At which pressure does NaCl (rock salt) reach a volume per atom of 19.60 Å³, within 0.20 Å³? This is determined by calculations with PET-OMAD-S in UPET. The data set contains runs at 0, 2, 4 and 6 GPa and at no other settings.

Starting value: 20.62 Å³ at 2 GPa.

Value so far: too high. Physically, pressure lowers the volume per atom. The search therefore moves to 6 GPa, with the result 18.79 Å³.

From the last two points, a straight line predicts the target at about 4.2 GPa. Running at 4 GPa, the nearest available value, gives 19.59 Å³.

The result matches 19.60 Å³ within the tolerance. The search ends after three runs.

Table of runs, in the order performed:

| pressure (GPa) | volume per atom (Å³) |
|---|---|
| 2 | 20.62 |
| 6 | 18.79 |
| 4 | 19.59 |